For HgTe (zinc blende), we search for the thickness of a film with (110) faces that gives an electron affinity of 4.06 eV, with a tolerance of 0.02 eV. The calculations use PBE in PySCF. We did not relax the structures with the same method. They had already been relaxed with PBEsol. Runs can only be done at the following settings: 6.9, 9.2, 11.5 and 13.8 Å.

The first run, at 6.9 Å, gives 3.62 eV. The first run used the setting at one end of the range, and its result was too low. That leaves only the settings on one side, so the next run uses 9.2 Å, which gives 3.77 eV. We moved in the right direction but are not there yet. The next run, further on at 11.5 Å, gives 3.96 eV. Since the last step went the right way without reaching the target, we try 13.8 Å, further on, which gives 4.07 eV. This is within the tolerance of the target, so the search stops here.